**Adjusting share of S replaced by Se to reach a target volume per atom in PbS (rock salt)**

We want the share of S replaced by Se at which PbS (rock salt) has a volume per atom of 28.97 Å³, to within 0.10 Å³. The runs below use PBE in VASP. Keep in mind that the calculations are available at 0, 25, 50, 75 and 100 % and at no other settings.

Starting at 50 %, we obtain 28.68 Å³. This falls short of the target, but the direction of change is not yet known. A run at 25 % gives 27.94 Å³. That moved away from the target. We switch to the other side and run at 75 %, which gives 29.40 Å³. Neither 50 % nor 75 % gives a result within the tolerance, although the target of 28.97 Å³ falls between them and no setting lies in between. The nearer one is 50 %, with 28.68 Å³. Linear interpolation suggests the target would be reached at about 60 %.